This section concerns the strain along [001] under uniaxial stress needed for the transverse strain of LaPt2GeSn (Pmm2) to reach -1.435 %, within a tolerance of 0.100 %. I ran PBEsol calculations in GPAW 26.7.0 at successive settings. Calculations can be carried out only at the following settings: -3, -1.5, +1.5 and +3 %.

The first run, at +1.5 %, gave -0.730 %. Given that a crystal that is stretched in one direction usually shrinks across it, and that the value so far was too high, the appropriate next setting was +3 %. At this setting I found -1.407 %. With this value inside the tolerance, I stopped the search after two runs in total.